This memo tracks a search: for BiSCl (Pnma), what strain along [010] under uniaxial stress brings the volume per atom to 25.30 Å³ within 0.01 Å³? Each run uses PBE+D3(BJ) in GPAW 26.7.0. The choice is restricted to the settings we can actually run, which are 0, +1, +2 and +3 %.

At 0 %, the first result is 25.18 Å³.

So far the result is too low. We know that stretching a crystal usually gives it more volume, so that points to +2 % as the next setting. It gives 25.30 Å³. The search ends here after two runs: +2 % gives 25.30 Å³, within tolerance of the target of 25.30 Å³.